Unnamed-code calculations with r2SCAN guide the search. The target is a density of 5.37 g/cm³ for Ge3Sn (P6_3mc), within 0.01 g/cm³. We vary the biaxial strain in the (0001) plane. Our data set gives results at -1, -0.5, 0, +0.5 and +1 % only.

We begin with 0 %. This gives 5.41 g/cm³. Here stretching a crystal usually lowers its density. Our result is too high, so +1 % is the sensible next step. It yields 5.33 g/cm³.

A straight line through the last two runs reaches the target at about +0.50 %. The nearest available setting is +0.5 %. It gives 5.37 g/cm³. The result is within the tolerance, so no further run is needed.